Question: at which biaxial strain in the (010) plane does the volume per atom of ZrTi2Pb3O9 (Pmm2) reach 13.808 Å³, within 0.040 Å³? Answered by calculations with r2SCAN in VASP 6.6.1. Only the following settings are open for runs: 0, +1, +2 and +3 %.

First run at +1 %: 13.735 Å³. With the value too low, +2 % is taken next, since stretching a crystal usually gives it more volume. Obtained: 13.912 Å³. Search ended without a match. The results for +1 % and +2 %, which are neighbouring settings, lie on either side of 13.808 Å³, both outside tolerance. +1 % is closest at 13.735 Å³. Interpolated setting for the target: about +1.4 %.